Screening crystals of space group P3m1 that contain nitrogen by maximum zone-centre phonon frequency without LO shift

The target is a maximum zone-centre phonon frequency without LO shift of 783.6 cm⁻¹, with a tolerance of 20.0 cm⁻¹, among 14 crystals of space group P3m1 that contain nitrogen. Each candidate is calculated separately with MACE-MPA-0 in MACE.

Here is the mean atomic mass for all candidates, which was known beforehand.

```
candidate   mean atomic mass (u)
HfV5CN5                     42.9
Ti2TaCN2                    52.8
Hf3Al2MoN2                  89.2
ZrTiMoN3                    46.2
ScAl5N6                     22.0
NbMoN                       67.6
Al4B4As3N5                  27.9
YGaBN3                      35.2
AlB3As2N2                   29.7
Al3Ga2BN6                   26.3
YScAlN3                     33.8
InB2PN2                     32.6
Ti2SnCN2                    42.4
Sc3In3B2N8                  38.3
```

Among crystals of space group P3m1 that contain nitrogen, a higher mean atomic mass has mostly gone with a lower maximum zone-centre phonon frequency without LO shift in earlier results, so the next candidate is chosen accordingly.

For NbMoN, the first candidate, the result is 495.4 cm⁻¹. Too low. The next candidate is HfV5CN5, whose mean atomic mass is lower at 42.9 u, and it gives 493.9 cm⁻¹. Against the rule of thumb, HfV5CN5 took the value further from the target. Clearly the mean atomic mass does not decide everything, and the search continues. Since the value falls short, a candidate with a lower mean atomic mass comes next. That is ScAl5N6 (22.0 u), which gives 796.6 cm⁻¹. This is close enough to 783.6 cm⁻¹, and the search ends here after three runs.